We look for the biaxial strain in the (0001) plane that gives YScInN3 (P-3m1) a density of 6.196 g/cm³, to within 0.010 g/cm³. Each run is a MACE-MPA-0+D3(BJ) calculation in MACE. The choice of settings is fixed. Calculations can be done at -0.75, 0, +0.75 and +1.5 %, and at no other values.

First try: 0 %. This gives 6.269 g/cm³. We know that stretching a crystal usually lowers its density. The current value is too high. This points to +1.5 % as the next setting. The result is 6.130 g/cm³. The linear estimate from the last two runs is +0.79 %. Nearest to that is +0.75 %, which gives 6.199 g/cm³. The result matches 6.196 g/cm³ within the tolerance. We stop here.

The table below lists every run described above, in the order in which it was made.

<table>
<tr><th>strain (%)</th><th>density (g/cm³)</th></tr>
<tr><td>0</td><td>6.269</td></tr>
<tr><td>1.5</td><td>6.130</td></tr>
<tr><td>0.75</td><td>6.199</td></tr>
</table>